At which pressure does the lattice parameter c of Cr2MoCN2 (Amm2) come to 14.0712 Å, within 0.0040 Å? I tried to answer this with PBEsol calculations in VASP 6.6.1. Only the following settings could be computed: 0, 2, 4 and 6 GPa.

I started at 0 GPa and got 14.1541 Å. So far the value was too high. It is well established that pressure usually shortens the lattice parameters, so the next setting to try was 4 GPa, and it gave 14.0992 Å. Drawing a straight line through the last two results, I expect the target near 6.0 GPa. I ran the closest available setting, 6 GPa, and got 14.0728 Å. This is within the tolerance, so the search is over.